Determination of the biaxial strain in the (110) plane that yields a prescribed in-plane stress in KCl (rock salt)

The biaxial strain in the (110) plane at which the in-plane stress of KCl (rock salt) reaches -0.38 GPa, within 0.07 GPa, is sought here by calculations with PBEsol in Quantum ESPRESSO. The settings considered here are restricted to -2, -1, +1 and +2 %.

The search is begun at +1 %, where 0.33 GPa is found. It is known that more stretching needs more tensile stress. With the current value too high, the calculation was therefore repeated at -1 %, which yielded -0.36 GPa. This lies within the tolerance, and the search was concluded after two runs.